Determination of the biaxial strain in the (001) plane at which BaZrO3 (cubic perovskite) attains a target strain normal to the plane

The biaxial strain in the (001) plane at which the strain normal to the plane of BaZrO3 (cubic perovskite) reaches -0.66 %, within 0.07 %, was sought by calculations at the rigid-ion Morse level with LAMMPS 22 Jul 2025. Only the settings -1.5, -0.75, +0.75 and +1.5 % can be used for the runs.

The starting point was +0.75 %, for which -0.32 % was found.

So far the result is too high. It is known that a crystal that is stretched in a plane usually gets thinner across it. Accordingly, +1.5 % is chosen as the next setting, and -0.63 % is obtained.

This lies within the tolerance, and the search is ended.